# Identifying a crystal with a given minimum direct gap among crystals of space group Imm2

To determine which of 9 crystals of space group Imm2 has a minimum direct gap of 0.58 eV (tolerance 0.05 eV), successive PW91 calculations were performed in GPAW 26.7.0, one candidate at a time. Prior to these calculations, all structures were relaxed with PBE.

The candidates and their known mean atomic masses are listed in the table below.

\begin{tabular}{lr}
\hline
candidate & mean atomic mass (u) \\
\hline
Cu3I2Br & 87 \\
Ge3SnSe2S2 & 70 \\
Cs2SnI4Br2 & 117 \\
Be3CdHgSe5 & 73 \\
Ga5AsP4 & 55 \\
BaCaZr2O6 & 46 \\
Al3Ga2As2P3 & 46 \\
GaB2As3 & 53 \\
ZnCd2SeS2 & 72 \\
\hline
\end{tabular}

Earlier data for crystals of space group Imm2 suggest that the mean atomic mass and the minimum direct gap vary in opposite directions: where the mean atomic mass is higher, the minimum direct gap is mostly smaller. The choice of candidates followed this pattern.

The first candidate, Be3CdHgSe5, gave a minimum direct gap of 1.17 eV. With the result above the target, the search moved to Cu3I2Br, whose mean atomic mass is higher at 87 u, and obtained 0.55 eV. This crystal thus satisfies the target of 0.58 eV and concludes the search.